Among 9 crystals of space group P-3m1 that contain selenium, we want one whose density is 8.33 g/cm³, within 0.20 g/cm³. The density is calculated for each candidate in turn, with AM05 in SIESTA 5.4.2.

Here is the known mean atomic mass for every candidate.

```
candidate   mean atomic mass (u)
Ni4Te3Se                      87
Mg3Te2Se                      68
Hg3Te2Se                     156
CsNaSeO4                      43
Ge3SeS2                       60
Sc2GaInSe6                    75
RbNaSeO4                      36
KNaSeO4                       29
Pb3Te2Se                     159
```

For crystals of space group P-3m1 that contain selenium, earlier results point to a trend: the mean atomic mass and the density mostly rise together. So a higher mean atomic mass suggests a higher density, and we pick accordingly. The first candidate is RbNaSeO4, and its density comes out at 3.52 g/cm³. Since the value is too low, we try Hg3Te2Se, which has a higher mean atomic mass of 156 u. Result: 10.30 g/cm³. Since the value is too high, we try Ni4Te3Se, which has a lower mean atomic mass of 87 u. Result: 8.37 g/cm³. This is the crystal we were looking for, so the search stops after three runs.